The aim is to find the biaxial strain in the (001) plane at which the minimum direct gap of Si2CN4 (Aea2) reaches 7.214 eV, within 0.020 eV. Calculations with GLLB-SC in GPAW are used to answer this. The calculations start from structures that had previously been relaxed with PBEsol. Runs can be performed at -2.4, -1.2, 0, +1.2 and +2.4 %, and at no settings in between.

We start at 0 %, where the calculation yields 7.160 eV. The value is below the target. Since one run alone does not indicate the direction, a second calculation follows at +1.2 %, yielding 7.143 eV.

According to a straight line through the previous two runs, the target lies at about −3.8 %. At −2.4 %, the setting closest to this, the calculation gives 7.364 eV. As the target lies between the results for −2.4 % and 0 %, we choose −1.2 %, in between, and obtain 7.250 eV. Both neighbouring settings, −1.2 % and 0 %, miss the tolerance, although the target of 7.214 eV lies between their results. The search therefore reports −1.2 % as the closest, with 7.250 eV. Interpolating linearly between the two results gives an estimate of about −0.7 %.